The goal is the biaxial strain in the (0001) plane at which ScIn3B3 (R3m) has a volume per atom of 20.603 Å³, to within 0.050 Å³. Each run uses PBEsol in GPAW. Runs are possible only at 0, +1.5, +3 and +4.5 %.

A first calculation at 0 % gives 20.227 Å³. The value so far is too low. Since stretching a crystal usually gives it more volume, the next setting is +1.5 %. It gives 20.593 Å³. The target is 20.603 Å³, and this result lies within the tolerance. We stop here.